For In8SiGeO16 (P-1), we ask which pressure gives a lattice parameter b of 6.5326 Å, with a tolerance of 0.0200 Å, and answer it with MACE-MPA-0+D3(BJ) runs in MACE. Runs can be performed at 0, 2, 4 and 6 GPa, but not at any intermediate setting.

At 0 GPa, the first result is 6.7821 Å.

The result so far is too high. Since pressure usually shortens the lattice parameters, we move to 4 GPa, which gives 6.5248 Å.

That result meets the target of 6.5326 Å within the tolerance, and we stop after two runs.